Among 14 germanium-doped crystals, one is sought whose substitution energy equals 2.29 eV to within 0.10 eV. Calculations with r2SCAN in VASP 6.6.1 are made for a single candidate at a time. The distance to the site's neighbours of each candidate is known from earlier calculations and is listed below.

| candidate | crystal structure | defect | mean distance to neighbours (Å) |
|---|---|---|---|
| AlGaAsP | R3m | Ge-doped, cell of 28 atoms | 2.4348 |
| Ba3SnO | Pm-3m | Ge-doped, cell of 35 atoms | 3.8241 |
| In6SbAs5 | P3m1 | Ge-doped, cell of 36 atoms | 2.6127 |
| YVO4 | I4_1/amd | Ge-doped, cell of 36 atoms | 1.7518 |
| YSc2InN4 | Pmmm | Ge-doped, cell of 32 atoms | 2.1648 |
| GaInTe2 | R-3m | Ge-doped, cell of 28 atoms | 2.9952 |
| Al2SbAs | R3m | Ge-doped, cell of 28 atoms | 2.4466 |
| B3AsP2 | Pmm2 | Ge-doped, cell of 24 atoms | 2.2678 |
| SrSiO3 | cubic perovskite | Ge-doped, cell of 40 atoms | 1.8989 |
| SrSi2 | P4_132 | Ge-doped, cell of 24 atoms | 2.4612 |
| ScAl2InS6 | R3 | Ge-doped, cell of 40 atoms | 2.5345 |
| Mg2InAgTe4 | I-42m | Ge-doped, cell of 32 atoms | 2.7610 |
| RuSi | CsCl type | Ge-doped, cell of 32 atoms | 2.5603 |
| Si5SnC6 | Cm | Ge-doped, cell of 36 atoms | 2.0018 |

The choice is guided by earlier results for germanium-doped crystals, in which a larger distance to the site's neighbours usually accompanies a lower substitution energy.

The first candidate is Ge-doped B3AsP2, whose substitution energy comes out at 2.90 eV. With the value above the target, a candidate with a larger distance to the site's neighbours is needed, and Ge-doped SrSi2 (2.4612 Å) gives −0.12 eV. Linear estimate from the last two results: distance to the site's neighbours about 2.3069 Å. Closest remaining candidate: Ge-doped AlGaAsP, at 2.4348 Å. Result: 2.30 eV. That matches the target of 2.29 eV to within tolerance, so this crystal is the one sought, found after three runs.